Locating a crystal of a given lattice parameter a among crystals of space group I4/m that contain tungsten

We ask which of 12 crystals of space group I4/m that contain tungsten has a lattice parameter a of 6.33 Å, within 0.06 Å, and calculate the lattice parameter a one candidate at a time with PBEsol in the unnamed plane-wave code.

For every candidate, we know the mean atomic mass in advance, as the table shows.

```
candidate  mean atomic mass (u)
CaWPb2O6                   73.4
Pt4W                      192.8
Mg2CdWTe6                 111.0
Ta4W                      181.5
Co4W                       83.9
Sr2ZnWO6                   52.0
Cu4W                       87.6
Ni4W                       83.7
Pd4W                      121.9
Ir4W                      190.5
Au4W                      194.3
Ba2CaWO6                   59.5
```

The search draws on earlier results for crystals of space group I4/m that contain tungsten, in which the lattice parameter a is mostly larger where the mean atomic mass is higher. For Co4W, the first candidate, we obtain a lattice parameter a of 5.63 Å. The value falls short, so we move to Pd4W, with a higher mean atomic mass of 121.9 u. It returns 6.17 Å. Since the value lies below the target, we choose a higher mean atomic mass and calculate Ir4W (190.5 u), which gives 6.09 Å. Against expectation from the mean atomic mass, the value for Ir4W lies further from the target. We carry on with the search. Since the value lies below the target, we choose a higher mean atomic mass and calculate Au4W (194.3 u), which gives 6.35 Å. The search ends with Au4W, at 6.35 Å, after four runs.